We want to find the share of Ge replaced by Sn at which the electron affinity of GeSb2Te4 (single layer) comes to 4.341 eV, to within 0.010 eV, and use PBE calculations in GPAW 26.7.0 for this purpose. We cannot choose the setting freely, because runs are possible only at 0, 33.3, 66.7 and 100 %.

A first calculation at 66.7 % yields 4.292 eV. Too low, then. To learn which way to go, a second run is made at 100 %, and it gives 4.343 eV.

Since this lies within the tolerance, no further runs are needed. In total the search took two runs. Interpolating between the calculated points gives about 98.7 % as the setting for exactly 4.341 eV.